**A crystal with a given maximum gap near the Fermi level among germanium-doped crystals**

We search 11 germanium-doped crystals for a maximum gap near the Fermi level of 0.424 eV, within 0.100 eV. Each candidate is calculated in turn with PBEsol in the unnamed code.

Earlier calculations give the distance to the site's neighbours for each candidate. These values are listed below.

\begin{tabular}{lrrr}
\hline
candidate & crystal structure & defect & mean distance to neighbours (Å) \\
\hline
AlGaInAsP2 & Cm & Ge-doped, cell of 36 atoms & 2.4523 \\
Ga5As4P & Imm2 & Ge-doped, cell of 30 atoms & 2.4115 \\
AlGa4InAs6 & Cm & Ge-doped, cell of 36 atoms & 2.4546 \\
SrCu2SiS4 & I-42m & Ge-doped, cell of 32 atoms & 2.2178 \\
Al4GaInAs2P4 & C2 & Ge-doped, cell of 36 atoms & 2.4775 \\
TiSiN2O & Cc & Ge-doped, cell of 30 atoms & 1.8143 \\
ZrHfSi2O8 & I-4m2 & Ge-doped, cell of 48 atoms & 1.7384 \\
GaInN2 & Cm & Ge-doped, cell of 36 atoms & 1.9213 \\
ZnGa2SiAs4 & I-42m & Ge-doped, cell of 40 atoms & 2.4932 \\
In2S3 & R-3c & Ge-doped, cell of 30 atoms & 2.6892 \\
ZnSi2SnO7 & C2 & Ge-doped, cell of 33 atoms & 1.7617 \\
\hline
\end{tabular}

Earlier results for germanium-doped crystals show that those with a larger distance to the site's neighbours mostly have a smaller maximum gap near the Fermi level. This guides the choice.

1. We start with Ge-doped SrCu2SiS4, which gives 1.025 eV.
2. The value is above the target, so we pick a larger distance to the site's neighbours. Ge-doped Ga5As4P has 2.4115 Å and gives 0.526 eV.
3. Linear estimate: a distance to the site's neighbours of about 2.4511 Å. Nearest candidate left: Ge-doped AlGaInAsP2, with 2.4523 Å. Result: 0.909 eV.
4. For Ge-doped AlGaInAsP2, the value moved the wrong way. The distance to the site's neighbours is therefore not the only factor. The search goes on. To bring the value down, a crystal with a larger distance to the site's neighbours is chosen. This is Ge-doped ZnGa2SiAs4 (2.4932 Å), which gives 0.569 eV.
5. Too high. Next is Ge-doped In2S3, whose distance to the site's neighbours is larger at 2.6892 Å. The result is 0.420 eV.

This is the crystal sought. The search ends after five runs.